We searched for the thickness of a film with (110) faces at which Ti2N2O (Cmc2_1) had an ionisation energy of 4.74 eV, allowing a deviation of 0.01 eV. All runs used PBEsol in GPAW 26.7.0. We restricted ourselves to 5.1, 10.3, 15.4 and 20.5 Å, because no calculations could be carried out at any other setting.

We began with a run at 5.1 Å, which gave 4.88 eV.
We had started at one end of the range, and the result there was already too high. Because no setting lay further out on that side, the search could only continue in the other direction. The next run used 10.3 Å and returned 4.74 eV.
That was close enough, and the search ended here.